This search uses PBEsol in VASP to calculate the volume per atom of 14 crystals that contain fluorine, one at a time, until one comes to 12.1 Å³ within 0.4 Å³.

For every candidate, the mean atomic mass is known in advance, as the table shows.

```
candidate,mean atomic mass (u)
BaGaBO3F2 (P6_3/m),38.0
CaZnAsF (P4/nmm),49.8
CsKMnF6 (F-43m),37.9
NaLi2F3 (P2_1/m),15.6
CsSnF3 (R3c),61.7
K3SF (Pm-3m),33.7
CsAsF6 (R-3),40.2
CaHF (P-43m),20.0
KAlF4 (Cmmm),23.7
HfGaAs2F (P-6m2),83.4
Li2AgF6 (P-42_1m),26.2
CdPtF6 (R-3),52.7
KNa2IrF6 (Fm-3m),39.1
CsLiF2 (P4/mmm),44.5
```

In earlier results for crystals that contain fluorine, a larger volume per atom mostly came with a higher mean atomic mass, so the mean atomic mass serves as a guide.

We start with HfGaAs2F. Its volume per atom comes out at 20.2 Å³.

Above target. Next is CaZnAsF, chosen for its lower mean atomic mass (49.8 u), and it gives 17.0 Å³.

The result is above the target. Moving to a lower mean atomic mass, we try Li2AgF6 (26.2 u), which gives 11.9 Å³.

That matches 12.1 Å³ closely enough, so this crystal is the one.